Runs with PBE in VASP 6.6.1 determine at which biaxial strain in the (010) plane the density of Ni2Pt2Si3Ge (Pm) comes to 9.631 g/cm³, within 0.020 g/cm³. Only the settings -2, -1, 0, +1 and +2 % are accessible to the calculations.

The run at 0 % comes first and gives 9.712 g/cm³. Because stretching a crystal usually lowers its density, a value that is too high points to the next setting, +1 %. It gives 9.636 g/cm³. This lies within the tolerance, and the search is complete.